## A target density among crystals that contain carbon

One candidate at a time, the density of 12 crystals that contain carbon is calculated with LDA in VASP until one comes to 7.166 g/cm³ within 0.300 g/cm³.

Each candidate's mean atomic mass is known in advance:

```
candidate  structure  mean atomic mass (u)
Ti2CN           Pmmn                 30.44
Si5Sn6C         P3m1                 72.06
TaVC            P3m1                 81.30
Si4GeC          Imm2                 32.83
Si2Ge2PbC       Imm2                 70.11
TaNb3C4        Pm-3m                 63.46
WSi2C3         I-4m2                 46.01
Ta2NbC3         Ima2                 81.81
TaNbC2        P4/mmm                 74.47
Ti4TaC5       I4/mmm                 43.25
Cs2PdC2        P-3m1                 79.25
Nb2CrCN2       P-3m1                 46.31
```

Among crystals that contain carbon, a higher mean atomic mass has mostly gone with a higher density in earlier results. The choice follows this.

1. First comes TaVC. Its density is 11.272 g/cm³.
2. Too high, so the search moves to a lower mean atomic mass and takes Nb2CrCN2, with 46.31 u. The result is 7.723 g/cm³.
3. Drawing a straight line through the last two points gives a mean atomic mass of roughly 40.82 u. Nearest among the rest is Ti4TaC5 (43.25 u), yielding 7.193 g/cm³.

This crystal is the one sought, and the search ends.